The ionisation energy of MoO3 (single layer) is to be brought to 8.644 eV, within 0.010 eV, by adjusting the biaxial strain in its plane. Each setting is calculated with TPSS using VASP 6.6.1. The geometries were taken from an earlier relaxation with PBE. Calculations are available only at the following settings: -1.6, -0.8, 0, +0.8 and +1.6 %.

The first run, at 0 %, gives 8.563 eV. The value is too low. As a single run gives no direction, a second is made at +0.8 %, giving 8.616 eV. This is closer, but not yet close enough, so +1.6 % is tried next, further in the same direction. It gives 8.668 eV. No setting meets the tolerance. The neighbouring settings +0.8 % and +1.6 % give results on either side of the target of 8.644 eV, but neither is close enough. The nearer is +1.6 %, at 8.668 eV, and linear interpolation between the two places the target at about +1.23 %.